### What share of N replaced by C brings HfWN2 (P-6m2) to the wanted volume per atom

Problem: find the share of N replaced by C for which the volume per atom of HfWN2 (P-6m2) is 10.991 Å³, within 0.030 Å³. Method: calculations with LDA, carried out in the unnamed code. Only the settings 0, 33.3, 50, 83.3 and 100 % are available for the runs, so the answer has to be one of these.

The first run, at 33.3 %, gives 10.704 Å³. The value is below the target. With only one run, the direction is not yet known, so we try 83.3 % as well and obtain 11.009 Å³.

Since this value lies within the tolerance, no further run is needed. The exact value of 10.991 Å³ would lie at about 80.3 %, by interpolation between the runs.